For HfWN2 (P-6m2), the strain along [0001] under uniaxial stress is varied until the density of states near the Fermi level equals 0.37 states/eV per atom within 0.01 states/eV per atom. Each run is a revPBE calculation in FLEUR. Structures: relaxed in advance with PBE, not with the method used for these values. Calculations can be carried out for -2.4, -1.6, -0.8 and 0 % only, and at no other setting.

Starting at 0 %, the calculation gives 0.28 states/eV per atom. The extreme setting used first gave a value below the target, so the search continues on one side only, with −1.6 %. The result is 0.34 states/eV per atom. From a straight line through the two latest results, the target falls at roughly −2.40 %. The closest available setting is −2.4 %. It yields 0.37 states/eV per atom. This is within tolerance of the target, and the search ends.